Using UPET with PET-OMat-S, candidates among 12 calcium vacancies are calculated one by one until one has a defect formation energy of 8.578 eV, within 0.300 eV.

Known outward shift of the neighbours values for the candidates, from earlier calculations:

```
candidate    crystal structure                                                                  defect  mean outward shift of neighbours (Å)
CaCdO2                   P-4m2                                            Ca vacancy, cell of 31 atoms                                 0.299
CsCaCl3                   Cmmm   Ca vacancy, −1.5% biaxial strain in the (110) plane, cell of 29 atoms                                 0.026
CaZrPt6                 P4/mmm                                            Ca vacancy, cell of 31 atoms                                -0.094
CaCN2                     R-3m  Ca vacancy, −0.5% biaxial strain in the (0001) plane, cell of 31 atoms                                 0.241
SrCa                    P4/mmm                                            Ca vacancy, cell of 31 atoms                                 0.004
Ca2BrN                    R-3m                                            Ca vacancy, cell of 27 atoms                                 0.254
Ca2Al3As3                 P4mm                    Ca vacancy (next to 8 Al and 4 As), cell of 31 atoms                                -0.214
CaAl2              cubic Laves                                            Ca vacancy, cell of 23 atoms                                -0.008
Ca4In4SbAs3                R3m                              Ca vacancy (site 2 of 2), cell of 23 atoms                                -0.008
CaPb3               Cu3Au type                                            Ca vacancy, cell of 31 atoms                                -0.106
CaAgAs                   P-62m                                            Ca vacancy, cell of 26 atoms                                -0.033
CaGa2                 P6_3/mmc                                            Ca vacancy, cell of 23 atoms                                -0.070
```

Among calcium vacancies, a larger outward shift of the neighbours mostly goes with a higher defect formation energy, according to earlier results. The choice follows this. Run 1 is the Ca vacancy in Ca2Al3As3. Result: 1.107 eV. To bring the value up, the Ca vacancy in CaCN2 is chosen (outward shift of the neighbours 0.241 Å, larger). Result: 7.285 eV. The result lies below the target. The next candidate therefore has a larger outward shift of the neighbours: the Ca vacancy in CaCdO2, at 0.299 Å, which gives 8.659 eV. This crystal fits the target, and the search ends after three runs.